## LuYO3 (R32): finding the share of O replaced by S that gives a target mean nearest-neighbour distance

Using r2SCAN in VASP 6.6.1, we searched for the share of O replaced by S at which LuYO3 (R32) has a mean nearest-neighbour distance of 2.465 Å, within 0.020 Å. Only 0, 16.7, 50, 83.3 and 100 % are available as settings for the runs.

At 50 %, the result is 2.280 Å. The value is too low, and one run does not show which way to go. A run at 100 % gives 2.680 Å.

A straight line through the last two runs reaches the target at about 73 %. The nearest available setting is 83.3 %, which gives 2.476 Å. The target was 2.465 Å, and this result is within the tolerance. The search ended after three runs.

All runs described above are collected in the following table, in order.

| share replaced (%) | mean nearest-neighbour distance (Å) |
|---|---|
| 50 | 2.280 |
| 100 | 2.680 |
| 83.3 | 2.476 |